At which biaxial strain in the (0001) plane does the mean nearest-neighbour distance of LiTa2AgO6 (R32) come to 2.0428 Å, within 0.0020 Å? I settle this with PBEsol calculations in VASP. I can run the calculations only at the following settings: -1.5, 0, +1.5 and +3 %.

My first calculation is at 0 %, with a result of 2.0262 Å. The last run left the value too low. Given that stretching a crystal usually moves its atoms apart, the next setting should be +1.5 %. With it I get 2.0416 Å. This is within the tolerance, so I stop here.